From a set of 8 crystals that contain samarium, a crystal with a maximum atomic spin moment of 5.634 μB is sought, with a tolerance of 0.010 μB. The maximum atomic spin moment is computed for one candidate at a time using PBE in FLEUR. All calculations were performed on structures that had been relaxed beforehand with PBEsol.

Earlier calculations provide the density of states near the Fermi level for every candidate, as summarised in the following table.

```
candidate,structure,DOS within 0.2 eV of the Fermi level (states/eV per atom)
SmNi2Si3,P6/mmm,1.59
KSmO2,P6_3/mmc,1.30
LaSm,CsCl type,4.87
LaSmSb2Te2,P4mm,1.29
SmFe2Pb2,I4/mmm,2.54
SmCuSn,P6_3mc,4.12
LaSm,P4/mmm,4.17
LaSm,R-3m,4.17
```

The selection of candidates is guided by earlier results for crystals that contain samarium, in which a higher density of states near the Fermi level mostly goes with a larger maximum atomic spin moment.

Starting with LaSm (R-3m), the result obtained is 5.791 μB. Being above the target, this result points to a crystal with a lower density of states near the Fermi level. SmFe2Pb2, whose density of states near the Fermi level is 2.54 states/eV per atom, gives 5.635 μB. The value agrees with the target of 5.634 μB within the tolerance, so this crystal is the one being looked for.